Using PBE in CP2K 2026.2, the strain along [001] under uniaxial stress is varied until the uniaxial stress of SnSiO4 (P2_1) lies within 0.04 GPa of −0.40 GPa. Runs are possible at -1.5, -0.75, +0.75 and +1.5 % only, so the answer has to be one of these settings.

The search begins at +1.5 %, with a result of 0.37 GPa. With the value too high, the choice of the next setting follows from the fact that more stretching needs more tensile stress. It is +0.75 %, with a result of 0.22 GPa. A straight line through the last two runs reaches the target at about −2.35 %. The nearest available setting is −1.5 %, which gives −0.39 GPa. The run at −1.5 % gives −0.39 GPa, which meets the target of −0.40 GPa, after three runs in all.